We search 14 crystals of space group Cm for one with a volume per atom of 11.2 Å³ to within 0.6 Å³. Candidates are calculated one after another using PBEsol in the unnamed plane-wave code.

Each candidate's mean atomic mass is available beforehand and is shown below.

```
candidate     mean atomic mass (u)
TiNb2VSe8                     76.4
MgZnCdO3                      41.7
Si12Ge3Sn                     42.1
Y2ScGaN4                      43.6
HfTi2VSi8                     45.8
GaIn3AsP3                     72.8
Zr3Ti2Pb5O15                  65.8
Sr5W5Si6                      95.4
Sr2LiPt                       94.3
Ge2SnPbAs2P2                  85.4
Sc3AlGaInN6                   35.9
WSiC2                         59.0
Zr4Si7Ge                      52.8
FeCo3Si2                      48.1
```

Among crystals of space group Cm, a higher mean atomic mass has mostly gone together with a larger volume per atom in earlier results, and the choice of candidates is guided by this.

For TiNb2VSe8, the first candidate, the volume per atom comes out as 24.3 Å³. With the result above the target, we continue with Sc3AlGaInN6, whose mean atomic mass is lower at 35.9 u. It gives 10.6 Å³. This crystal matches the target of 11.2 Å³ within the tolerance and is the one that was looked for.